### How to screen crystals of two elements for a target shear modulus

In this example, the question is which of 10 crystals of two elements has a shear modulus of 47.46 GPa, within 2.00 GPa. We calculate the shear modulus for one candidate at a time, using PET-OMAD-S in UPET.

From earlier calculations we already know the mean nearest-neighbour distance of each candidate. The table lists them.

```
candidate   structure  mean nearest-neighbour distance (Å)
GaAs        NiAs type                               2.6680
BaGa2          P4/nmm                               2.9313
BaCd        CsCl type                               3.5957
BaNa2        P6_3/mmc                               3.7650
SnC3            P-4m2                               1.7922
Si3Ge            P2/m                               2.3600
Ta3Au           Pm-3n                               2.6644
Pd3Rh      Cu3Au type                               2.7225
SrSi2          P4_132                               2.6611
InP         NiAs type                               2.7500
```

What do earlier results for crystals of two elements tell us? Mostly, a larger mean nearest-neighbour distance goes together with a lower shear modulus, and we will let this guide the choice. Starting with GaAs, the calculation yields 11.48 GPa. That falls short, so the next candidate is SnC3, with a smaller mean nearest-neighbour distance of 1.7922 Å. Its result is 119.42 GPa. A straight line through the last two results puts the target at a mean nearest-neighbour distance of about 2.3761 Å. Among the crystals left, Si3Ge comes nearest (2.3600 Å), and it gives 47.80 GPa. That value is close enough to the target of 47.46 GPa, and this crystal is the one the search was after. It took three runs.